**Using the biaxial strain in the (100) plane to bring the minimum direct gap of Si3GeO8 (C2/m) to a chosen value**

The question was at which biaxial strain in the (100) plane the minimum direct gap of Si3GeO8 (C2/m) would reach 3.677 eV, within 0.030 eV, and we answered it with PBEsol calculations in VASP. Only the settings -1, 0, +1 and +2 % are admissible for the calculations.

The first run, at 0 %, gave 3.849 eV. The value so far was too high. One point could not tell us the direction, so a second run at +1 % was needed, and it gave 3.662 eV. This result was close enough to the target of 3.677 eV, and the search ended after two runs.